We want the biaxial strain in the (10-10) plane at which MnFe3Co2 (P-3m1) has a volume per atom of 10.80 Å³, to within 0.02 Å³, and we find it with PBEsol calculations in VASP 6.6.1. The possible settings are -1, 0, +1 and +2 %. Runs at other values are not an option.

At 0 %, the first calculation comes out at 10.92 Å³. Physics gives a clear hint here, since stretching a crystal usually gives it more volume. As the value so far is too high, the next step is -1 %, which yields 10.80 Å³. This is close enough to the target of 10.80 Å³, and the search stops.